The aim is to find, among 11 crystals that contain iron, one with a degree of spin polarisation near the Fermi level of 47.8 % (tolerance 3.0 %). Each candidate is calculated in turn with HSE06 in the unnamed plane-wave code.

Each candidate already has a calculated mean nearest-neighbour distance from earlier work. These are the values:

```
candidate	mean nearest-neighbour distance (Å)
FeCo (CsCl type)	2.48
Fe2PtPb (F-43m)	2.76
BaYFe2O5 (P4/mmm)	2.13
Fe3As (Cu3Au type)	2.64
GaFe2Pt (F-43m)	2.60
Fe2NiPt5 (I4/mmm)	2.71
FeCu3Se2S2 (Cmm2)	2.30
Fe7Co (Fm-3m)	2.61
Fe3As (P6_3/mmc)	2.55
Fe7Ni2 (P-31m)	2.50
MnFe7 (Fm-3m)	2.65
```

The choice is guided by earlier results for crystals that contain iron, where a larger mean nearest-neighbour distance mostly came with a lower degree of spin polarisation near the Fermi level.

Starting with Fe7Co, the degree of spin polarisation near the Fermi level comes out as 63.5 %. The result is too high. Fe2NiPt5, whose mean nearest-neighbour distance is 2.71 Å and so larger, gives 36.4 %. Linear estimate from the last two points: mean nearest-neighbour distance about 2.67 Å. Nearest candidate left: MnFe7 at 2.65 Å. Result: 48.7 %. This crystal meets the target within the tolerance. Total: three runs.